Let us find the biaxial strain in the (001) plane at which ZrTiO4 (I-4m2) reaches an electronic permittivity of 5.547, to within 0.004. We try settings one at a time, calculating each with VASP at the PBE level. For this exercise, a calculation can be done at -1.6, -0.8, 0, +0.8 and +1.6 %, but not in between or beyond these values.

As a starting point we take +0.8 %, which gives 5.611. Too high so far. To see which way the value moves, we make a second run at +1.6 %, which gives 5.630.

From the last two results, a straight line suggests about −1.89 %. So we try −1.6 %, the nearest available setting. The result is 5.547. The result falls within the tolerance, so the search is finished after three runs.